Among 16 crystals that contain hafnium, a crystal is sought whose electronic permittivity is 3.97, to within 0.20. For this purpose the electronic permittivity is calculated candidate by candidate with r2SCAN+D3(BJ) using the unnamed code.

Values of the band gap are available from earlier calculations for all candidates and are summarised in the following table.

| candidate | structure | band gap (eV) |
|---|---|---|
| Hf2SiGeO8 | I-4m2 | 5.7 |
| La2MgHfO6 | R-3 | 4.9 |
| HfCdO3 | R-3 | 3.6 |
| HfGe2N4 | I-42d | 3.2 |
| HfZnO3 | R-3 | 4.7 |
| HfGeO4 | P6_3mc | 5.2 |
| HfSiS4 | I4_1/amd | 2.1 |
| HfGe5N8 | I-4 | 2.0 |
| Hf2GeN4 | I-42d | 2.1 |
| Zr3HfO8 | P-42m | 4.7 |
| HfZnF6 | R-3 | 6.9 |
| HfSiO4 | I4_1/amd | 6.0 |
| ZrHf2S6 | P-3m1 | 1.2 |
| MgHfO3 | R-3 | 5.6 |
| HfSiSe4 | I4_1/amd | 1.1 |
| HfGeO4 | I4_1/amd | 5.1 |

In earlier results for crystals that contain hafnium, the electronic permittivity mostly falls as the band gap rises, a larger band gap going with a lower electronic permittivity. This trend guides the selection.

As the first candidate, HfSiO4 is taken. Its electronic permittivity comes out as 3.71.

This result is too low, so a crystal with a smaller band gap is taken next: Hf2SiGeO8, with a band gap of 5.7 eV. It gives 3.83.

This crystal meets the target of 3.97 within the tolerance and is thus the one that was sought. The search required two runs.